# Search for a target transverse speed of sound among crystals of three elements

Which of 10 crystals of three elements has a transverse speed of sound of 2.8 km/s, within 0.1 km/s? Candidates are calculated one at a time with MACE-MPA-0 in MACE.

The following table gives the known mean atomic mass of every candidate.

```
candidate  structure  mean atomic mass (u)
LiRu2W       Heusler                    98
AlGa2N3         P3m1                    35
CsMn2B2       I4/mmm                    53
Zn2GeO4        I-42d                    38
HfTa2N3        P-3m1                    97
Cd4SO3         Pm-3m                    66
TaMoAs4         P2/m                    96
ZrNbO4        Pmc2_1                    41
Co2NiPt       P4/mmm                    93
Mg3Zn2O5        C2/m                    28
```

For crystals of three elements, earlier results indicate that the transverse speed of sound is mostly lower when the mean atomic mass is higher. This rule guided the next choice.

For the first candidate, HfTa2N3, the result is 2.1 km/s. Because the result is too low, Cd4SO3 is calculated next, as its mean atomic mass of 66 u is lower. It gives 2.4 km/s. The value is under the target. Next is CsMn2B2, whose mean atomic mass is lower, at 53 u. The result is 2.4 km/s. Too low a value calls for a lower mean atomic mass. The next candidate, Zn2GeO4 with 38 u, gives 2.8 km/s. This crystal is therefore the one that was looked for.